For Sb2Te3 (single layer) I wanted the biaxial strain in its plane at which the film height reaches 7.44 Å, within 0.01 Å. I searched for it with PBE+D3(BJ) calculations in VASP. The settings are limited to -0.5, 0, +0.5 and +1 %, so any run has to use one of them.

My first run was at 0 %. It gave 7.41 Å. The value is too low, and one run alone does not show the direction. A second run at +0.5 % gave 7.37 Å.

Following a straight line through the last two runs leads to about -0.38 %. The nearest available setting, -0.5 %, gave 7.44 Å. Since this lies within the tolerance, no further runs were needed. The search took three runs in total.